Among 8 crystals of space group Pm-3n that contain gallium, a crystal with a density of 8.0 g/cm³, within 0.1 g/cm³, is sought. Calculations with PBEsol in the unnamed code are carried out for one candidate after another. For all candidates, the mean atomic mass is known beforehand. The values are listed below.

| candidate | mean atomic mass (u) |
|---|---|
| Mn3Ga | 58.6 |
| GaMo3 | 89.4 |
| Cr3Ga | 56.4 |
| V3Ga | 55.6 |
| Nb3Ga | 87.1 |
| Ga3Pt | 101.1 |
| GaRe3 | 157.1 |
| Ga3Au | 101.5 |

In the earlier results for crystals of space group Pm-3n that contain gallium, the density was mostly higher for crystals whose mean atomic mass is higher. This trend guided the order in which candidates were examined.

First, GaRe3 is calculated, giving a density of 18.0 g/cm³.

The last value lies above the target. Moving to a lower mean atomic mass, Mn3Ga (58.6 u) is calculated, and 8.8 g/cm³ is obtained.

A crystal with a lower mean atomic mass is required, as the last value is too high. V3Ga, whose mean atomic mass is 55.6 u, yields 7.0 g/cm³.

With the result too low, Cr3Ga is taken next, as its mean atomic mass of 56.4 u is higher. It gives 8.0 g/cm³.

The target 8.0 g/cm³ is thereby met, so this crystal was taken as the one looked for.